Crystals of space group Pmmn with a prescribed formation energy

Problem: which of 9 crystals of space group Pmmn has a formation energy of -0.3425 eV/atom, within 0.0500 eV/atom? The formation energy is calculated with PET-MAD-S 1.6 in UPET, one candidate at a time. The table below gives the known mean atomic mass of each candidate.

| candidate | mean atomic mass (u) |
|---|---|
| InAu3 | 176.43 |
| Cu2AgSn | 88.42 |
| TiV | 49.40 |
| TiTa | 114.41 |
| TiNb | 70.39 |
| ScGaN2 | 35.67 |
| ScInN2 | 46.95 |
| BaLi2Si | 44.82 |
| K3AuGe4 | 75.60 |

In earlier results for crystals of space group Pmmn, the mean atomic mass and the formation energy mostly rise together: a higher mean atomic mass, a higher formation energy. This trend guides the search among the candidates.

The search begins with TiNb, which gives 0.0950 eV/atom. The last result is too high, so the next candidate has a lower mean atomic mass: ScGaN2, with 35.67 u. It gives -1.1980 eV/atom. Fitting a straight line to the last two results gives a mean atomic mass of roughly 58.64 u. Of those left, TiV (49.40 u) is nearest, and its value is 0.1385 eV/atom. A straight line through the last two results puts the target at a mean atomic mass of about 44.46 u. Of the remaining candidates, BaLi2Si comes nearest (44.82 u). It gives -0.3458 eV/atom. The result is within the tolerance, so this is the crystal that was looked for.